### Finding the strain along a shortest lattice vector under uniaxial stress that gives SnO (single layer) the wanted mean nearest-neighbour distance

Goal: find the strain along a shortest lattice vector under uniaxial stress at which the mean nearest-neighbour distance of SnO (single layer) is 2.2276 Å, give or take 0.0010 Å. The calculations are done with PBEsol in Quantum ESPRESSO. Runs can only be done at the following settings: 0, +1, +2 and +4 %.

Our first run is at 0 %, with a result of 2.2301 Å.

With the first run at one end of the range and its value too high, the remaining choices all lie on one side. Running +1 % gives 2.2248 Å.

So the target of 2.2276 Å is bracketed by two neighbouring settings, 0 % and +1 %, without either being close enough. The closest result is 2.2301 Å, for 0 %. A linear estimate between the two puts the crossing at about +0.5 %.